**Pressure and the lattice parameter a of Ni4Ag5Sn3 (P3m1): locating a target value**

The task is to find the pressure at which Ni4Ag5Sn3 (P3m1) has a lattice parameter a of 4.446 Å. A deviation of 0.003 Å is allowed. Each run is a calculation with PET-OMat-S, done in UPET 0.3.1. The allowed settings are 0, 1.5, 3, 4.5 and 6 GPa. We cannot run a calculation at any other setting.

At 0 GPa, the first calculation gives 4.480 Å.

We have a value that is too high. It is known that pressure usually shortens the lattice parameters. This points to 1.5 GPa as the next setting. That run gives 4.463 Å.

By a linear estimate, the target is reached at about 3.0 GPa. We take 3 GPa, the nearest setting. The run gives 4.447 Å.

This meets the target of 4.446 Å within the tolerance. The search took three runs.